A search over pressure for a chosen lattice parameter c of WSiSn2O8 (R3m)

The aim was to find the pressure at which the lattice parameter c of WSiSn2O8 (R3m) reached 32.40 Å, within 0.01 Å. This was done with r2SCAN calculations in VASP. Runs were possible at 0, 0.5, 1 and 2 GPa and at no intermediate or further settings.

A first run was made at 0 GPa and gave 32.46 Å. The value so far was too high. Since pressure usually shortens the lattice parameters, the next run used 0.5 GPa, which gave 32.40 Å. The result lay within the tolerance of the target, so the search for 32.40 Å was complete after two runs.